### Locating a crystal with a specified mean nearest-neighbour distance among crystals that contain tin

Target: a mean nearest-neighbour distance of 2.65 Å, within 0.05 Å, among 14 crystals that contain tin. Candidates are calculated sequentially with PBEsol in VASP. The candidates, with their known values of mean atomic mass, are as follows.

| candidate | mean atomic mass (u) |
|---|---|
| K4SnS4 (P-43m) | 44.8 |
| Hf3Si2Ge2SnO16 (Pmm2) | 46.3 |
| CsSnBr3 (cubic perovskite) | 98.3 |
| Ba2ZrSnSe6 (P4/mmm) | 95.8 |
| GeSnS2 (Cm) | 63.9 |
| Li5AlAgSn (R3m) | 36.0 |
| Tl2SnF6 (Fm-3m) | 71.3 |
| ScPt2Sn (Heusler) | 138.5 |
| Mg2ZnSnO4 (I4mm) | 37.1 |
| Sn2CN4 (Aea2) | 43.6 |
| CuAgPdSn (P2_1) | 99.1 |
| Cs2SnPbCl6 (P4/m) | 80.4 |
| InCu3Au3Sn5 (P3m1) | 124.2 |
| InAgSn (Imm2) | 113.8 |

Earlier results for crystals that contain tin show that those with a higher mean atomic mass mostly have a larger mean nearest-neighbour distance, and this guides the choice of the next candidate. The search starts with ScPt2Sn. Its mean nearest-neighbour distance comes out at 2.83 Å. Since the value is too high, InCu3Au3Sn5 is tried next because of its lower mean atomic mass of 124.2 u. Its result is 2.65 Å. This is the crystal the search was looking for, so it ends here.